## Search over shear strain between [110] and [001] for a prescribed Fermi velocity of CoSi2 (fluorite)

The shear strain between [110] and [001] is varied until the Fermi velocity of CoSi2 (fluorite) equals 7.129 ×10⁵ m/s to within 0.020 ×10⁵ m/s. Each run is a calculation with PBE in CP2K. Runs can be carried out at 0, +2.25, +4.5 and +6.75 % only.

An initial calculation at 0 % yields 7.238 ×10⁵ m/s.

At the extreme setting used first, the computed value is too high. The remaining settings lie on a single side, and +2.25 % is taken next. It gives 7.121 ×10⁵ m/s. This value agrees with the target of 7.129 ×10⁵ m/s within the tolerance, so no further run is required.